Using PBE in SIESTA, the ionisation energy was computed candidate by candidate to find, among 12 films that contain sulfur, one at 5.495 eV within 0.080 eV.

The band gap of each candidate, known from earlier calculations, is listed below.

```
candidate         crystal structure                    film  band gap (eV)
TiSnS4(110)                    Imma                   5.1 Å          0.550
Y2Se2S(11-20)                 P-6m2                   8.8 Å          0.746
Ge4SnTe4S(11-20)                R3m                   4.2 Å          0.840
MgMnS2(010)                      Cm                   7.3 Å          0.718
NaSbSeS(11-20)                  R3m                   8.1 Å          1.501
ZnS(110)                zinc blende                  15.4 Å          2.410
CdS(10-10)                 wurtzite                   3.6 Å          2.207
Hf2SO3(100)                       –  10 Å, S at the surface          1.963
Hf2Ti2SO7(100)                    –   8 Å, S at the surface          2.827
InCuSeS(11-20)                  R3m                   8.0 Å          0.464
ZnCd2Se2S(010)                   Cm                   8.4 Å          1.795
Ag2S(010)                      Cmcm                  11.1 Å          1.557
```

Candidates were chosen according to earlier findings for films that contain sulfur, in which a larger band gap mostly accompanied a higher ionisation energy.

First, 4.811 eV was obtained for InCuSeS(11-20). Since the value fell short of the target, the next candidate was chosen with a larger band gap. The calculation for Ge4SnTe4S(11-20) (0.840 eV) yielded 4.628 eV. Against the expected tendency, Ge4SnTe4S(11-20) gave a value further from the target. The band gap was therefore not the only factor, and the search went on. Since the value fell short of the target, the next candidate was chosen with a larger band gap. The calculation for Ag2S(010) (1.557 eV) yielded 5.545 eV. This crystal was therefore identified as the one sought, and the search ended after three runs.